# The biaxial strain in the (010) plane at which In4AsP3 (Cm) reaches a given volume per atom

Task: find the biaxial strain in the (010) plane at which In4AsP3 (Cm) has a volume per atom of 26.25 Å³, within 0.03 Å³. The runs use PBEsol in VASP. We can run the calculation at -1, -0.5, 0, +0.5 and +1 % only.

The calculation at +1 % comes first. It gives 26.42 Å³. So far the value is too high. Since stretching a crystal usually gives it more volume, we move to 0 %. The result is 26.07 Å³. The last two runs give a straight line. It reaches the target at about +0.51 %. We run at +0.5 %, the nearest setting, and get 26.24 Å³. This is within the tolerance of the target value. We stop here after three runs.